The question is at which biaxial strain in its plane the band gap of ZnCl2 (single layer) reaches 4.644 eV, within 0.001 eV. This is answered by calculations with PBEsol in GPAW. It should be kept in mind that calculations are possible at -0.75, 0, +0.75 and +1.5 % and at no other settings.

The initial run was done at +1.5 % and yields 4.559 eV. 0 % was taken next, giving 4.641 eV. This follows because the first run, made at an extreme setting, was too low, so only settings on one side were left. Moving in the same direction, a run at -0.75 % was made, since the last step did not go far enough. It yields 4.644 eV. That lies within the tolerance, and no further runs were needed.